We have 14 crystals of space group C2/m and want one with a density of 5.716 g/cm³, give or take 0.300 g/cm³. Each candidate gets its own SevenNet-0 calculation in SevenNet 0.13.0.

Below, each candidate appears with its known mean atomic mass.

| candidate | mean atomic mass (u) |
|---|---|
| Sc3Al2InN6 | 32.31 |
| SrCaPd4As4 | 85.31 |
| WMo5 | 110.60 |
| YSc2InN4 | 43.71 |
| Ti5SnC6 | 35.84 |
| Li2VCoS4 | 31.50 |
| Cu3Au4PdSn4 | 129.98 |
| Na3LiH8Cl4O4 | 14.49 |
| Ti3SiO8 | 24.97 |
| HfCdO3 | 67.78 |
| Pd3Sb4 | 115.19 |
| HfO2 | 70.16 |
| Hf2NbGeO8 | 54.21 |
| Pb6S5O | 118.29 |

In earlier results for crystals of space group C2/m, candidates whose mean atomic mass is higher mostly have a density that is higher. This guides which one the search tries. Pb6S5O goes first, with a density of 7.514 g/cm³. That is too high, so we pick a crystal with a lower mean atomic mass: SrCaPd4As4, with 85.31 u. It gives 7.075 g/cm³. Since the value lies above the target, we choose HfCdO3 for its lower mean atomic mass, 67.78 u. Its result is 7.961 g/cm³. Against expectation, HfCdO3 takes the result further from the target. The mean atomic mass clearly does not settle everything, and the search goes on. To bring the value down, we try Ti5SnC6, with a mean atomic mass of 35.84 u, which is lower. It returns 5.527 g/cm³. That matches the target of 5.716 g/cm³, and the search ends after four runs.